## CuPt (R-3m): search over biaxial strain in the (0001) plane for a target Fermi velocity

Calculations with r2SCAN in the unnamed plane-wave code were used to find the biaxial strain in the (0001) plane that brought the Fermi velocity of CuPt (R-3m) to 7.2 ×10⁵ m/s, within 0.1 ×10⁵ m/s. The runs were limited to 0, +1, +2 and +3 %. No other settings were possible.

The first run, at 0 %, gave 8.1 ×10⁵ m/s. The first run had used a setting at one end of the range, and its result was too high. Only settings on one side were left, so +2 % came next. It gave 7.2 ×10⁵ m/s. That met the target within the tolerance. The search was closed after two runs.